The Debye temperature of crystals that contain cobalt and the search for a target value

For a set of 13 crystals that contain cobalt, the task is to find one with a Debye temperature of 428.13 K, within 5.00 K. Candidates are calculated one by one with EAM in LAMMPS 22 Jul 2025. The mean atomic mass is already known for each candidate and is listed in the table below.

```
candidate    structure  mean atomic mass (u)
CoNiPt2           P2/m                 126.9
Co3Ni3Pd2           Pm                  70.7
Co5CuAg6          P3m1                  83.8
Fe3CoNiPt         Amm2                  80.0
Fe5Co6Pt          Pmmm                  69.0
Co2Cu        CdI2 type                  60.5
CoNiPd2             Cm                  82.6
Fe6CoNi         P4/mmm                  56.6
Co6NiPd         Pmn2_1                  64.8
ZrCo2      cubic Laves                  69.7
CoNi3Cu4           R3m                  61.1
Fe9CoPd2        P4/mmm                  64.5
CoNi2Cu           P3m1                  60.0
```

The choice was guided by earlier results for crystals that contain cobalt, among which those with a higher mean atomic mass mostly have a lower Debye temperature.

The first calculation, for Co3Ni3Pd2, gives 350.36 K. Since the value is too low, the next candidate is Fe6CoNi, with a lower mean atomic mass of 56.6 u. Its result is 430.92 K. This crystal meets the target within the tolerance, which ended the search after two runs.